**The volume per atom of Fe4Ni (Fmmm) as a function of biaxial strain in the (001) plane**

At which biaxial strain in the (001) plane does the volume per atom of Fe4Ni (Fmmm) reach 10.30 Å³, within 0.01 Å³? I answer this question with calculations using LDA in VASP. Calculations are available only at the following settings: -1.5, -1, -0.5 and 0 %.

I started the search at -1 %, where the value comes out as 10.24 Å³.

The search has so far produced a value that is too low. As stretching a crystal usually gives it more volume, the setting to try next is -0.5 %. Its result is 10.30 Å³. The result falls within the tolerance, and two runs were enough to reach it.